We want to find the biaxial strain in the (001) plane that brings the band gap of MgZnAl4O8 (F-43m) to 4.21 eV, give or take 0.02 eV, using PBE in VASP 6.6.1. Runs can be done at 0, +1.2, +2.4 and +3.6 %, but not at any setting in between or beyond.

A first calculation at 0 % yields 4.31 eV. The first run used the setting at one end of the range, and its value came out too high. That leaves only settings on one side, so the next run uses +1.2 %. It gives 4.20 eV. That meets the target of 4.21 eV. The search is complete after two runs.